**Finding the biaxial strain in the (11-20) plane at which ZnTe (P6_422) reaches a target mean nearest-neighbour distance**

We sought the biaxial strain in the (11-20) plane at which the mean nearest-neighbour distance of ZnTe (P6_422) reaches 2.671 Å, within 0.002 Å, using WC calculations in SIESTA 5.4.2. Only the settings -3.6, -2.4, -1.2 and 0 % are accessible in the present set of runs.

We started at −3.6 %, which gives 2.640 Å.

At this stage the result was too low. It is known that stretching a crystal usually moves its atoms apart, so −2.4 % was chosen next, giving 2.655 Å.

Linear estimation from the last two results places the target near −1.1 %, so we ran −1.2 %, which yields 2.671 Å.

No further settings were tried, as this value falls within the tolerance. The search thus required three runs.